Let us find, among 8 crystals that contain lutetium, one whose mean nearest-neighbour distance is 2.695 Å within 0.030 Å. We calculate the candidates one by one with PBE in VASP. We already know the mean atomic mass of every candidate, as listed below.

<table>
<tr><th>candidate</th><th>mean atomic mass (u)</th></tr>
<tr><td>LuY2Bi3O9 (P31m)</td><td>75</td></tr>
<tr><td>Lu3Ga5Ni (P-62m)</td><td>104</td></tr>
<tr><td>Lu4MgZnPd2 (R-3m)</td><td>125</td></tr>
<tr><td>Lu2Al3N5 (Immm)</td><td>50</td></tr>
<tr><td>LuAl3O6 (Cm)</td><td>35</td></tr>
<tr><td>LiLuO2 (R-3m)</td><td>53</td></tr>
<tr><td>LuTl3 (Cu3Au type)</td><td>197</td></tr>
<tr><td>LuYO3 (R32)</td><td>62</td></tr>
</table>

To choose the next candidate, we use a trend from earlier results for crystals that contain lutetium: where the mean atomic mass is higher, the mean nearest-neighbour distance is mostly larger too. The first candidate is Lu2Al3N5. Its mean nearest-neighbour distance comes out as 2.122 Å. This is too low, so a crystal with a higher mean atomic mass is chosen next: Lu3Ga5Ni, with a mean atomic mass of 104 u. It gives 2.683 Å. So this crystal is the one we were looking for.